**Finding the pressure that gives Ti2CN (R-3m) a chosen density**

At what pressure does the density of Ti2CN (R-3m) come to 5.417 g/cm³, within 0.010 g/cm³? I answered this with GFN1-xTB calculations in tblite 0.8.0. The calculations were limited to the settings 0, 2.5, 5, 7.5 and 10 GPa. Any answer therefore refers to one of these values rather than to a point in between.

The first run, at 7.5 GPa, gives 5.465 g/cm³. It is known that pressure raises the density. As the result up to this point was too high, this pointed towards 2.5 GPa, which gave 5.366 g/cm³. A straight line through the last two runs reaches the target at about 5.1 GPa. The nearest available setting is 5 GPa, which gives 5.416 g/cm³. Since this is within the tolerance, the search stopped at this point, having taken three runs.